This entry looks for the biaxial strain in the (110) plane at which GaP (zinc blende) has a maximum zone-centre phonon frequency without LO shift of 352.80 cm⁻¹, within 0.80 cm⁻¹. The runs use PBEsol in the unnamed plane-wave code. Only -1, 0, +1 and +2 % can be used as settings.

The search starts at 0 %. The result there is 356.89 cm⁻¹. This is too high. One run does not show which way to go, so a second run is made at +1 %. It gives 352.98 cm⁻¹. This lies close enough to the target of 352.80 cm⁻¹. The search stops after two runs.